Among 11 films that contain aluminium, we want one with a minimum direct gap of 1.22 eV, accepting a deviation of up to 0.10 eV. The candidates are run one by one with PBE in SIESTA. Previous calculations supply the mean nearest-neighbour distance of each candidate. They are summarised in the following table.

| candidate | crystal structure | film | mean nearest-neighbour distance (Å) |
|---|---|---|---|
| Al2GaAs3(100) | I-4m2 | 10.0 Å | 2.4818 |
| TaAlO4(001) | C2/m | 12.4 Å | 1.8826 |
| Li2AlGaO4(010) | C2/m | 4.3 Å | 1.9016 |
| AlGaO3(100) | C2/m | 17.7 Å | 1.8286 |
| AlGaSbP(11-20) | P3m1 | 6.2 Å | 2.4541 |
| AlGa2Sb2As(100) | Imm2 | 8.6 Å | 2.5966 |
| AlCuTe2(110) | I-42d | 6.5 Å | 2.6140 |
| AlN(11-20) | wurtzite | 9.3 Å | 1.8598 |
| InAlN2(11-20) | – | 7 Å, Al at the surface | 1.9158 |
| AlP(10-10) | wurtzite | 16.8 Å | 2.3661 |
| Al2B2PN3(010) | Cm | 6.7 Å | 1.6170 |

Earlier results for films that contain aluminium show that those with a larger mean nearest-neighbour distance mostly have a smaller minimum direct gap. We use this to guide the choice of candidates. We started with AlCuTe2(110), which gives 0.36 eV. Since the value is too low, we picked AlP(10-10), which has a smaller mean nearest-neighbour distance of 2.3661 Å. The result is 1.94 eV. Drawing a straight line through the last two results, we expect the target at a mean nearest-neighbour distance of roughly 2.4791 Å. Al2GaAs3(100), with 2.4818 Å, is the nearest remaining candidate and gives 1.32 eV. The result lies close enough to 1.22 eV, which makes this crystal the one we wanted. The search ended after three runs.